The goal is a strain normal to the plane of 1.8 % for CsKHfF6 (P3m1), within 0.2 %. We look for the biaxial strain in the (0001) plane that gives it. The runs use PBEsol in VASP. The catch is that runs exist for -2.4, -1.2, +1.2 and +2.4 % and for nothing in between.

We start at -1.2 %. The result is 1.1 %. Right now we are too low. From physics, a crystal that is stretched in a plane usually gets thinner across it. So the next run should use -2.4 %. That run gives 2.3 %. We have bracketed 1.8 % between -2.4 % and -1.2 %. There is no setting between these two. Neither result is close enough. The best we have is -2.4 %, at 2.3 %. Interpolating linearly, the target would sit at about -1.9 %.